## Memo: isotopically pure lattice thermal conductivity at 300 K requirement and candidate selection among crystals that contain indium

Using UPET with PET-MAD-S 1.6, 12 crystals that contain indium are screened one at a time for an isotopically pure lattice thermal conductivity at 300 K of 19 W/(m K), within 2 W/(m K). For each candidate, the transverse speed of sound is already known from earlier calculations:

```
candidate,structure,transverse speed of sound (km/s)
GaIn6As7,R3m,2.16
Al3GaInAs5,R3m,2.86
Al3GaInN5,R3m,4.60
GaIn5P6,P3m1,2.66
In3SbAsP,P3m1,2.12
Ga2In3P5,Imm2,2.88
Al3GaInP5,R3m,3.66
ScIn5N6,P3m1,2.90
GaIn5SbP5,Pmm2,2.46
AlIn4As2P3,R3m,2.53
Al3GaInSb5,R3m,2.29
GaIn6P7,R3m,2.61
```

Within crystals that contain indium, the transverse speed of sound and the isotopically pure lattice thermal conductivity at 300 K have tended to rise together: those with a higher transverse speed of sound mostly have a higher isotopically pure lattice thermal conductivity at 300 K. This informs the choice. Starting with GaIn6As7 gives an isotopically pure lattice thermal conductivity at 300 K of 15 W/(m K). Since the result falls short, Al3GaInSb5 is chosen for its higher transverse speed of sound of 2.29 km/s. Result: 18 W/(m K). Since this crystal fits, the search stops after two runs.